Question: which strain along [001] under uniaxial stress gives Si3Ge3N8 (Pm) a uniaxial stress of 1.3 GPa, within 0.2 GPa? It is answered by runs with PBEsol in VASP 6.6.1. The setting must be one of -1, -0.5, +0.5 and +1 %, as no other runs are possible.

At −0.5 %, the first run gives −1.2 GPa. Known from physics: more stretching needs more tensile stress. With the current value too low, the search moves to +1 % and obtains 2.5 GPa. The straight line through the last two points meets the target near +0.51 %. Next, then, is +0.5 %, with 1.2 GPa. Here the result meets the target of 1.3 GPa within the tolerance, and the search is finished.